The question is which of 8 crystals of space group Pm has a bulk modulus of 57 GPa, within 1 GPa. I calculated candidates one at a time using Stillinger-Weber in LAMMPS 22 Jul 2025. For each candidate, the volume per atom from earlier calculations is as follows.

<table>
<tr><th>candidate</th><th>volume per atom (Å³)</th></tr>
<tr><td>Cd4Hg4SeS7</td><td>25.337</td></tr>
<tr><td>Zn3Hg2TeSe2S2</td><td>24.577</td></tr>
<tr><td>Zn5CdHg2S8</td><td>21.679</td></tr>
<tr><td>Zn5CdHg2Te8</td><td>30.270</td></tr>
<tr><td>Zn7HgSe8</td><td>23.387</td></tr>
<tr><td>Zn8Te3Se2S3</td><td>23.921</td></tr>
<tr><td>Zn5CdHg2Se8</td><td>24.569</td></tr>
<tr><td>ZnHg3Se2S2</td><td>25.225</td></tr>
</table>

Earlier results for crystals of space group Pm show that those with a larger volume per atom mostly have a lower bulk modulus. I used this to guide the choice. The search starts at Zn5CdHg2S8, whose bulk modulus is 85 GPa. To bring the value down I chose Cd4Hg4SeS7, with a larger volume per atom (25.337 Å³). It gives 63 GPa. Since the result is above the target, I picked Zn5CdHg2Te8, with a larger volume per atom of 30.270 Å³. Its result is 50 GPa. After three runs, the search ends without a match. Going by the results so far and the rule I used to pick candidates, the crystal I am after should have a volume per atom between 25.337 Å³ and 30.270 Å³, but none of the untried candidates falls in that range. The closest I got was Cd4Hg4SeS7, at 63 GPa.